## A target effective hole mass among crystals that contain tin

Using HSE06 in the unnamed code, we calculate the effective hole mass of 10 crystals that contain tin one at a time until one lies within 0.040 mₑ of 0.447 mₑ.

Known values of the band gap from earlier calculations are given for all candidates in the table below.

| candidate | band gap (eV) |
|---|---|
| CsSnCl3 (Pnma) | 3.9 |
| Si2Ge3SnN8 (Pm) | 3.8 |
| CdCu2SnSe2S2 (Fmm2) | 0.9 |
| Zn2SiSnP4 (I-4) | 2.0 |
| SiSnPb2P4 (I-4) | 0.4 |
| MgSnAsP (R3m) | 0.4 |
| Si3Ge2SnN8 (Pm) | 4.1 |
| Mg2GeSnS6 (R3) | 2.1 |
| CdCu2SnSeS3 (Cm) | 1.1 |
| MgSn3C4N8 (R-3m) | 1.4 |

Within crystals that contain tin, earlier results show that the effective hole mass is mostly larger when the band gap is larger. Candidates are chosen with this in mind.

The first candidate is CsSnCl3. Its effective hole mass comes out as 3.201 mₑ. We need a lower value and therefore a smaller band gap. The next candidate, SiSnPb2P4 (0.4 eV), yields 0.435 mₑ. This crystal meets the target of 0.447 mₑ, and the search stops here.